### Finding among point defects in crystals that contain tungsten a crystal with a given change in volume per atom

Which of 12 point defects in crystals that contain tungsten has a change in volume per atom of 0.91 %, within 0.10 %? The change in volume per atom is calculated for one candidate at a time with PBE+D3(BJ) in VASP. For each candidate, the distance to the site's neighbours is already known from previous calculations and is listed below.

| candidate | crystal structure | defect | mean distance to neighbours (Å) |
|---|---|---|---|
| NbW3Se4S4 | P3m1 | 8.33% P | 2.44 |
| VWS4 | P-6m2 | 6.25% Br | 2.54 |
| NbWS4 | P-3m1 | 16.7% In | 2.62 |
| WMo3S8 | Pmm2 | Se-doped, cell of 24 atoms | 2.52 |
| W4TeS7 | P3m1 | Mo-doped, cell of 36 atoms | 2.42 |
| NbW2MoS8 | P-6m2 | As-doped, cell of 36 atoms | 2.55 |
| W2Mo2TeS7 | P3m1 | Nb-doped, cell of 36 atoms | 2.45 |
| W2Mo2Se5S3 | P3m1 | In-doped, cell of 36 atoms | 2.72 |
| W3MoSe7S | P3m1 | Ta-doped, cell of 36 atoms | 2.56 |
| TaWSe2S2 | P3m1 | 12.5% As, −2.4% biaxial strain in the (0001) plane | 2.54 |
| TaNbW2S8 | Pmm2 | Mo-doped, cell of 24 atoms | 2.42 |
| W3MoS8 | Pmm2 | Fe-doped, cell of 24 atoms | 2.33 |

In earlier results for point defects in crystals that contain tungsten, the change in volume per atom mostly rises with the distance to the site's neighbours, so that a larger distance to the site's neighbours goes with a larger change in volume per atom. The candidates are chosen accordingly. The first candidate is Mo-doped W4TeS7, with a calculated change in volume per atom of -0.02 %. The result is below the target. The search therefore moves to a crystal with a larger distance to the site's neighbours, Se-doped WMo3S8 (2.52 Å), which gives 0.94 %. The search is complete after two runs, because this crystal matches the target within the tolerance.